Using SevenNet-l3i5 in SevenNet, we look for the share of Mo replaced by Nb at which the lattice parameter a of Mo (bcc) comes to 3.1707 Å, with a tolerance of 0.0070 Å. Our runs are limited to the settings 0, 25, 50, 75 and 100 %.

The first run, at 25 %, gives 3.2085 Å. We are above the target but cannot yet tell which way to go, so we run at 75 % as well. This gives 3.2792 Å. The last change takes us the wrong way. We therefore switch to 0 %, on the other side, and obtain 3.1714 Å. This meets the target of 3.1707 Å within the tolerance, and the search finishes after three runs.